This search determines the biaxial strain in the (001) plane that gives NiSi3P4 (I-42m) a mean nearest-neighbour distance of 2.170 Å within 0.001 Å. Each run is a PET-OMat-S+D3(BJ) calculation in UPET. Only the following settings can be computed: -4.5, -3, -1.5 and 0 %.

The search begins at -1.5 %, which gives 2.178 Å. The value so far is too high. Since stretching a crystal usually moves its atoms apart, the next setting is -4.5 %, which gives 2.162 Å. A straight line through the last two runs reaches the target at about -3.0 %. The nearest available setting is -3 %, which gives 2.170 Å. This run is within the tolerance. No further settings are tried.